The aim is to find the biaxial strain in the (0001) plane at which the mean nearest-neighbour distance of NaMoSO (R3m) reaches 2.273 Å, within 0.001 Å. This is determined by a series of r2SCAN calculations in the unnamed code. Within this study, a crystal can be evaluated at -1, 0, +1 and +2 % only.

The search begins at 0 %, where the result is 2.280 Å. So far the value is too high. It is known that stretching a crystal usually moves its atoms apart. The search therefore moves to −1 %, and the result is 2.273 Å. This agrees with the target of 2.273 Å within the tolerance, and the search ends after two runs.